Problem: at which pressure does the volume per atom of TiWCN (R3m) reach 9.68 Å³, to within 0.02 Å³? We answer this with MS2 calculations in VASP. Keep in mind that calculations are available only at 0, 3, 6 and 12 GPa, so the answer has to be one of these settings.

We start at 0 GPa and obtain 10.01 Å³. So far the result is too high. Recall that pressure lowers the volume per atom. Following that, we try 3 GPa next and obtain 9.92 Å³. Fitting a straight line to the last two results suggests 11.0 GPa. Rounding to the nearest available setting, we run 12 GPa and get 9.67 Å³. The target is met within the tolerance, and the search is complete.